## Matching of a target minimum direct gap within a set of crystals that contain arsenic

Among 13 crystals that contain arsenic, the one with a minimum direct gap of 1.93 eV, within 0.08 eV, is sought. The minimum direct gap is calculated for one candidate at a time with PBE in GPAW 26.7.0. The crystal structures were relaxed beforehand with PBEsol. For all candidates, the mean atomic mass is available beforehand. The values are listed below.

```
candidate,mean atomic mass (u)
Ga2InAs2P (I-4m2),72.5
Al2SbAs (F-43m),62.7
Ga2InAsP2 (P3m1),65.2
ScAlAs2 (P-4m2),55.4
Ga2In2As3P (Fmm2),78.1
Al2In2BAs5 (Cm),66.9
Al3Ga3As4P2 (Cm),54.3
GaIn5As3P3 (Cm),80.1
AlGa2As2P (P3m1),57.9
Zn3As2S2Cl8 (C2/m),46.2
Ga3AsP2 (Cc),57.7
Al2B2AsP3 (Amm2),30.4
PbSbAsO6 (P312),55.5
```

Candidates were chosen with reference to earlier results for crystals that contain arsenic, which show that a higher mean atomic mass mostly goes with a smaller minimum direct gap.

The calculation for GaIn5As3P3, chosen as the first candidate, gives 0.23 eV. This result is too low, so a crystal with a lower mean atomic mass is taken next: Zn3As2S2Cl8, with a mean atomic mass of 46.2 u. It gives 2.42 eV. A linear estimate from the two most recent results points to a mean atomic mass of about 53.8 u. The nearest remaining candidate is Al3Ga3As4P2, with 54.3 u, for which 1.19 eV is obtained. No further candidate was identified. On the basis of the calculated values and the rule applied throughout the search, a mean atomic mass between 46.2 u and 54.3 u would be required, and no untried crystal lies in this range. The closest value obtained was 2.42 eV, for Zn3As2S2Cl8.